A crystal with a wanted entropy at 298 K among crystals with the Heusler structure

We are given 11 crystals with the Heusler structure and need one with an entropy at 298 K of 36.84 J/(K·mol of atoms), to within 0.60 J/(K·mol of atoms). Candidates are calculated one by one using PET-OMAD-S in UPET.

The mean nearest-neighbour distance of each candidate is known from earlier calculations and is listed in the table below.

```
candidate,mean nearest-neighbour distance (Å)
Ga2IrRu,2.60
YInAg2,2.98
ScGaPd2,2.72
RuWGe2,2.65
Li2MgPb,2.92
LiZnCu2,2.50
AlGaNi2,2.48
AlRu2W,2.63
ZrInNi2,2.70
Y2TlAg,3.17
HfInPd2,2.82
```

Since earlier results for crystals with the Heusler structure show that a larger mean nearest-neighbour distance mostly comes with a higher entropy at 298 K, the mean nearest-neighbour distance serves as a guide.

For HfInPd2, the first candidate, the result is 43.46 J/(K·mol of atoms). To bring the result down, the search picks a crystal with a smaller mean nearest-neighbour distance: AlRu2W (2.63 Å). It gives 31.06 J/(K·mol of atoms). The last two results, joined by a straight line, point to a mean nearest-neighbour distance of about 2.72 Å. Nearest among those left is ScGaPd2 (2.72 Å), which yields 39.10 J/(K·mol of atoms). Drawing a straight line through the last two points suggests a mean nearest-neighbour distance of roughly 2.69 Å. We take ZrInNi2, with 2.70 Å, and obtain 36.94 J/(K·mol of atoms). This is the crystal we were looking for, so the search ends.